## Finding a suitable band gap among crystals that contain germanium

Among 11 crystals that contain germanium, we look for one with a band gap of 1.213 eV, within 0.090 eV. The band gap is calculated with rSCAN using VASP, for one candidate after another. The crystal structures were relaxed beforehand with PBE, a different method from the one used for these values. We start from the mean atomic mass, which is known for all candidates. It is listed here:

| candidate | mean atomic mass (u) |
|---|---|
| Y2Al2SiGe (C2/m) | 55 |
| ZrFe3Mo3Ge6 (Cmm2) | 76 |
| Li4GeS3O (Cmc2_1) | 24 |
| GeSn3O8 (Cmmm) | 46 |
| Ni4Si3Ge (Pm) | 49 |
| Zr2Si3GeN8 (C2/m) | 32 |
| Si4Ge3C (Pm) | 43 |
| Ge3Sn (Pmn2_1) | 84 |
| GeSnTe2 (Pm) | 112 |
| Si4GePbN8 (R3m) | 36 |
| Cd2SiGeO6 (R3) | 42 |

The choice is guided by earlier results for crystals that contain germanium. In these, a higher mean atomic mass mostly comes with a smaller band gap.

For the first candidate, GeSnTe2, the band gap is 0.242 eV. That is too low, so the next candidate should have a lower mean atomic mass: Ge3Sn, at 84 u. It gives 0.000 eV. The result for Ge3Sn moved away from the target, against the rule of thumb. So the mean atomic mass is not all that counts. The search continues. As the value falls short of the target, a crystal with a lower mean atomic mass is chosen next. This is Ni4Si3Ge, at 49 u, and the result is 0.000 eV. Below the target: a lower mean atomic mass is needed, and Li4GeS3O, at 24 u, gives 2.182 eV. A linear estimate from the two most recent results suggests a mean atomic mass of roughly 35 u. The closest candidate left is Si4GePbN8, at 36 u, which yields 1.275 eV. With this result the search ends: this crystal is the one that was looked for.